Calculations at the PBEsol level with GPAW were used to find the pressure for which the change in volume per atom of LuAuSn (P6_3mc) equals -5.63 % to within 0.20 %. The search is limited to the values 1.5, 3, 4.5 and 6 GPa, at which calculations can be performed.

A value of -4.43 % resulted from the initial run at 4.5 GPa. The value was too high. To establish the direction of the change, a further run was carried out at 1.5 GPa, which gave -1.61 %. A linear estimate based on the last two results places the target near 5.8 GPa. The closest available setting is 6 GPa, at which -5.69 % was obtained. At 6 GPa, the value of -5.69 % agrees with the target of -5.63 %, so no further runs were needed beyond these three runs.